The question addressed here is what strain along [110] under uniaxial stress gives MnAlFe2 (Heusler) a mean nearest-neighbour distance of 2.445 Å, allowing a deviation of 0.001 Å. It is answered by calculations with CHGNet 0.3.0 in the chgnet package. The available settings are limited to 0, +0.8, +1.6 and +2.4 %.

The first run, at 0 %, gives 2.452 Å. The value from the first run, taken at an end of the range, was too high. Since the search cannot go further in that direction, it proceeds to +1.6 %, where the value is 2.440 Å. The last two runs, joined by a straight line, point to approximately +0.93 %. At +0.8 %, the closest available setting, the value is 2.445 Å. The value 2.445 Å obtained at +0.8 % satisfies the target, so no further runs are required.

The complete set of runs, in the order in which they were made, is given in the following table.

```
strain (%)  mean nearest-neighbour distance (Å)
0                                         2.452
1.6                                       2.440
0.8                                       2.445
```